The goal is an estimated Vickers hardness of 13.19 GPa, with a tolerance of 0.30 GPa. We go through 11 crystals of space group P1 one at a time and calculate the estimated Vickers hardness with PBEsol in the unnamed plane-wave code. From earlier calculations, the bulk modulus of every candidate is already known:

```
candidate	bulk modulus (GPa)
Al3Ga3As4P2	75.84
AlGa4InAs3P3	73.86
Ga3In2AsN4	132.85
AlGa3InBP6	89.90
Al2In4SbAs4P	59.66
Ga4In2As3P3	70.74
GaIn5As2P4	65.11
Al2Ga4As3P3	77.62
Si8GeSn	83.85
AlGa3In2N6	171.85
Al3GaIn2N6	176.25
```

The choice follows a trend in earlier results for crystals of space group P1: where the bulk modulus is higher, the estimated Vickers hardness is mostly higher as well. The first candidate is Al3Ga3As4P2, with an estimated Vickers hardness of 6.59 GPa. Too low, so we turn to AlGa3In2N6, whose bulk modulus of 171.85 GPa is higher. It gives 13.22 GPa. With this result, the crystal matches the target, and the search finishes.